**Finding the share of Pd replaced by Rh that gives Pd (fcc) a chosen product of resistivity and mean free path**

For Pd (fcc), we need the share of Pd replaced by Rh at which its product of resistivity and mean free path comes to 4.27 ×10⁻¹⁶ Ω m² within 0.02 ×10⁻¹⁶ Ω m². We find it with PBE runs in Quantum ESPRESSO. Runs can only be done at 0, 25, 50 and 100 %.

A first run at 50 % returns 4.18 ×10⁻¹⁶ Ω m². Since the result falls short and a single run cannot show the direction, we probe 100 %. The result is 3.29 ×10⁻¹⁶ Ω m². The last step did not help, so the other side is tried at 25 %, giving 4.21 ×10⁻¹⁶ Ω m². The direction was right, so we push on to 0 %, which gives 4.31 ×10⁻¹⁶ Ω m². Among the available settings, none meets 4.27 ×10⁻¹⁶ Ω m² within the tolerance. The two neighbours 0 % and 25 % enclose it, with 0 % closest at 4.31 ×10⁻¹⁶ Ω m². Linear interpolation between their results gives about 10 %.

The following table gives each run in turn, from first to last.

| share replaced (%) | resistivity × mean free path (×10⁻¹⁶ Ω m²) |
|---|---|
| 50 | 4.18 |
| 100 | 3.29 |
| 25 | 4.21 |
| 0 | 4.31 |